We want the share of Ba replaced by Sr at which the density of Ba2CaMoO6 (Fm-3m) comes to 5.103 g/cm³, give or take 0.050 g/cm³. Calculations with PET-OMAD-S in UPET should tell us. Keep in mind that the calculations can only be done at 0, 25, 50, 75 and 100 %.

We start at 25 % and get 5.567 g/cm³. Too high so far. One run is not enough to know which way to go, so a second one at 50 % follows, giving 5.340 g/cm³.

From the last two runs, a linear estimate lands at about 76 %. The closest setting we can use is 75 %. Result: 5.115 g/cm³. The search ends here, since this is within the tolerance. Total: three runs.

For reference, here are all the runs described above, in the order they were made:

```
share replaced (%)	density (g/cm³)
25	5.567
50	5.340
75	5.115
```